The question considered here is which biaxial strain in the (110) plane gives CuPd (CsCl type) a density of 10.809 g/cm³, to within 0.020 g/cm³. It is answered with MEAM calculations carried out in LAMMPS 22 Jul 2025. The set of settings at which calculations were possible is limited to -1.5, 0, +1.5 and +3 %.

The search begins at 0 %, where the value obtained is 11.108 g/cm³. At this stage the result is too high. It is known that stretching a crystal usually lowers its density, and the search therefore moves to +3 %. This setting gives 10.801 g/cm³. The calculation at +3 %, giving 10.801 g/cm³, meets the target, and no further runs are required.